Among 10 films that contain selenium, a crystal with an ionisation energy of 5.395 eV, within 0.040 eV, is sought. Candidates are calculated one after another with PBEsol, using the unnamed plane-wave code.

For each candidate, the mean nearest-neighbour distance has already been calculated. The values are as follows.

| candidate | crystal structure | film | mean nearest-neighbour distance (Å) |
|---|---|---|---|
| GeSb2Te2Se2(0001) | R-3m | 13.0 Å | 2.8734 |
| Bi2Se3(010) | Pnma | 8.2 Å | 2.7090 |
| GeSnSeS(11-20) | R3m | 6.0 Å | 2.4795 |
| GeSnTeSe(11-20) | R3m | 6.3 Å | 2.6373 |
| SrAgBiSe3(010) | P2_1/m | 8.4 Å | 2.7096 |
| Mg2Zn2HgSe5(100) | I-4m2 | 6.2 Å | 2.4721 |
| NaAuSe(11-20) | P6_3/mmc | 8.8 Å | 2.5946 |
| MgSe(110) | rock salt | 7.8 Å | 2.5745 |
| CuBSe2(110) | I-42d | 5.6 Å | 2.0824 |
| Sn3Se3S2O(110) | – | 8 Å, O at the surface | 2.4071 |

The choice of the next candidate is guided by earlier results for films that contain selenium, in which a larger mean nearest-neighbour distance is mostly accompanied by a lower ionisation energy.

The first crystal taken up is GeSnTeSe(11-20), and its ionisation energy is found to be 4.558 eV. To bring the result up, a candidate with a smaller mean nearest-neighbour distance is needed. The next calculation is for Sn3Se3S2O(110), with a mean nearest-neighbour distance of 2.4071 Å, and gives 5.835 eV. The straight line defined by the two most recent results reaches the target at a mean nearest-neighbour distance near 2.4864 Å. Accordingly, GeSnSeS(11-20) is calculated next, its mean nearest-neighbour distance of 2.4795 Å being the closest among those left. The result is 4.470 eV. From the last two results, a straight line gives a mean nearest-neighbour distance of about 2.4304 Å as the estimate for the target. The candidate closest to it among those remaining is Mg2Zn2HgSe5(100) (2.4721 Å), for which the calculation gives 5.388 eV. This satisfies the tolerance, so the crystal is the one sought. The search required four runs in total.